Here is how I searched 14 crystals that contain europium for a volume per atom of 13.2 Å³, to within 0.7 Å³. Each candidate was calculated separately with PBE+U in VASP 6.6.1.

The table below gives the mean atomic mass of each candidate, known before the search.

| candidate | structure | mean atomic mass (u) |
|---|---|---|
| EuFe4Co2Ge6 | Cmcm | 71 |
| EuAl4Fe4Pt4 | I4/mmm | 97 |
| Eu2GaInO5 | Ima2 | 63 |
| Eu3Ag2Pd4Sb5 | Pmmn | 122 |
| EuGaPd2 | Pnma | 109 |
| Eu12Rh5Sb | Immm | 137 |
| Rb4EuCl6 | R-3c | 64 |
| Eu4Rh6RuSi6 | Im-3m | 88 |
| EuAl2NiPt8 | I4_1/amd | 152 |
| Eu10AlGa3Ru6 | R3 | 118 |
| Eu2Ni4PtB3 | P4/mbm | 77 |
| Eu2CdB2O6 | C2/m | 49 |
| EuZrGeO5 | P-1 | 49 |
| Eu2CoB10 | Pbam | 36 |

The choice was guided by earlier results on crystals that contain europium: those with a higher mean atomic mass mostly also have a larger volume per atom. The first candidate was EuAl4Fe4Pt4. Its volume per atom is 15.8 Å³. The result exceeded the target, and a candidate with a lower mean atomic mass was chosen, Eu4Rh6RuSi6 at 88 u. This gave 17.8 Å³. Eu4Rh6RuSi6 moved the result away from the target despite its mean atomic mass, which shows that mean atomic mass isn't the whole story. The search went on from there. Since the value exceeds the target, the next candidate should have a lower mean atomic mass. The choice falls on Rb4EuCl6 (64 u), which gives 35.7 Å³. With Rb4EuCl6 I ended up further from the target, which the rule of thumb didn't predict. Other factors besides mean atomic mass must matter. I kept going. Being too high, this points towards a lower mean atomic mass. The candidate Eu2CoB10, with a mean atomic mass of 36 u, gives 10.4 Å³. As the last result was too low, the search moved to a higher mean atomic mass and took Eu2CdB2O6 (49 u), giving 12.9 Å³. That makes this the crystal I was after, matching 13.2 Å³ closely enough.